## Finding the pressure that gives Ge8Te3Se2S3 (C2/m) a chosen band gap

Here we search for one setting. What pressure brings the band gap of Ge8Te3Se2S3 (C2/m) to 0.880 eV? We accept any result within 0.020 eV. The runs use VASP with PBE0. A note on structures. These were relaxed with r2SCAN before the calculations here. Our choice is limited to 0, 1.5, 3 and 6 GPa. Any other setting is outside what we can compute.

We start at 0 GPa. The result is 0.934 eV.

The first run sat at the edge of the available settings. Its result was too high, so every remaining candidate lies on one side. We try 1.5 GPa and get 0.810 eV.

Here we must stop. The results for 0 GPa and 1.5 GPa bracket the target of 0.880 eV. Yet both miss the tolerance, and there is no setting between them. We report 0 GPa as the closest, with 0.934 eV. Linear interpolation puts the target near 0.7 GPa.